We look for the pressure at which the density of Al (fcc) reaches 3.05 g/cm³ within 0.03 g/cm³, and answer this with PBEsol calculations in the unnamed code. Only the settings 0, 5, 10, 15 and 20 GPa are open to calculation.

We start at 0 GPa and obtain 2.77 g/cm³.

The value so far is too low. Since pressure raises the density, the next run moves to 10 GPa, which gives 3.05 g/cm³.

This lies within the tolerance of the target, so the search ends.